## Searching crystals that contain cadmium for a given formation energy

The task is to find, among 13 crystals that contain cadmium, one with a formation energy of -0.46 eV/atom, within 0.09 eV/atom. Candidates are calculated one by one with PBE in Quantum ESPRESSO 7.5. From earlier calculations, the mean nearest-neighbour distance is known for every candidate. It is listed below.

| candidate | mean nearest-neighbour distance (Å) |
|---|---|
| CdW2SnO8 (P2) | 1.930 |
| Cs2CdHgF6 (Fm-3m) | 2.474 |
| Ca2MgCdF8 (Pmm2) | 2.265 |
| CdRh2GePb2 (Fmm2) | 2.769 |
| Zn2Cd2TeSe3 (Pmm2) | 2.570 |
| Zn3CdSe4 (P-43m) | 2.515 |
| Cd5HgTe3S3 (Pm) | 2.649 |
| CdGeN2 (R3m) | 1.947 |
| Mn2CdTe3 (P-6m2) | 2.926 |
| Zn3CdO4 (Pm-3m) | 2.236 |
| MgZn3CdSe5 (R3m) | 2.515 |
| MgCdTe2 (I-42d) | 2.830 |
| ZnBe10CdO12 (P1) | 1.676 |

Earlier data on crystals that contain cadmium help here. Those with a larger mean nearest-neighbour distance tend to have a higher formation energy. So the mean nearest-neighbour distance points to the next candidate.

First candidate: MgZn3CdSe5, giving -0.78 eV/atom. The value falls short. The choice moves to a larger mean nearest-neighbour distance: Cd5HgTe3S3, at 2.649 Å. It gives -0.44 eV/atom. Cd5HgTe3S3 gives -0.44 eV/atom. This meets the target of -0.46 eV/atom. The search took two runs.